We search 11 crystals of space group Cmmm for a crystal whose effective hole mass is 0.44 mₑ to within 0.06 mₑ. Each candidate is calculated separately with PBEsol, using GPAW. For each candidate, the band gap is available from earlier calculations:

```
candidate,band gap (eV)
ZrTiO4,2.14
Mg2AlTlI8,0.37
Mg2AlTlBr8,0.95
Sr3ZrSn2O9,2.63
Ba3Ti2PbO9,1.52
Hf2GeSnO8,1.90
Cs2SnPbBr3Cl3,0.69
MgZnH2F2,0.85
Ca8Bi4SO,0.81
Sr3HfTi2O9,2.20
ZrGeO4,1.34
```

For crystals of space group Cmmm, earlier results suggest that the effective hole mass is mostly larger where the band gap is larger. We use this as a guide. Starting with Sr3ZrSn2O9, we obtain 1.14 mₑ. Because the last result is too high, the next choice is Hf2GeSnO8, a crystal with a smaller band gap (1.90 eV). It gives 1.74 mₑ. The result for Hf2GeSnO8 moved away from the target, against the rule of thumb, so the band gap is not the only factor. We continue the search. Since the result is above the target, the next candidate should have a smaller band gap. We choose Mg2AlTlI8 (0.37 eV), which gives 0.46 mₑ. The result is within the tolerance, so this is the crystal we were looking for.